I look for the biaxial strain in the (001) plane that gives HfTi3Si4 (Pmmm) a volume per atom of 15.502 Å³, within 0.040 Å³. Method: SevenNet-l3i5, run in SevenNet 0.13.0. I can only run the calculation at 0, +1.5, +3 and +4.5 %.

First run, at +3 %: 15.808 Å³. Current result: too high. Because stretching a crystal usually gives it more volume, the next setting is +1.5 %. It gives 15.619 Å³. A linear estimate gives about +0.6 %. I take 0 %, the nearest setting, and get 15.412 Å³. I found no setting within the tolerance. Between the neighbours 0 % and +1.5 % the result passes 15.502 Å³, at about +0.7 % if I draw a straight line. The nearer of the two is 0 %, with 15.412 Å³.